Which of 11 films with (110) faces has an electron affinity of 4.750 eV, within 0.100 eV? The electron affinity is calculated with PBE+D3(BJ) in Quantum ESPRESSO, one candidate at a time. These calculations use structures previously relaxed with PBEsol.

Earlier calculations give the band gap of each candidate:

```
candidate     crystal structure                     film  band gap (eV)
AlCuTe2(110)              I-42d                    8.5 Å           0.84
GaN(110)            zinc blende                   11.1 Å           1.60
AgCl(110)                     –  10 Å, Ag at the surface           0.92
In2SbAs(110)                  –   9 Å, Sb at the surface           0.64
RbCl(110)             CsCl type                   16.5 Å           4.35
InSb(110)           zinc blende                   13.9 Å           0.56
CsI(110)              rock salt                   10.8 Å           3.57
AlCuSe2(110)              I-42d                    7.9 Å           1.35
BAs(110)            zinc blende                   13.5 Å           0.32
InAs(110)                     –   9 Å, As at the surface           0.86
RbH(110)              rock salt                    6.3 Å           1.94
```

The choice is guided by earlier results for films with (110) faces: where the band gap is larger, values of electron affinity are mostly lower. The first candidate is RbH(110), with an electron affinity of 1.131 eV. Too low. Moving to a smaller band gap, the next candidate is InSb(110) (0.56 eV), which yields 3.919 eV. The value is too low, so BAs(110) is tried next for its smaller band gap of 0.32 eV. It gives 4.770 eV. The search therefore ends here with the crystal sought.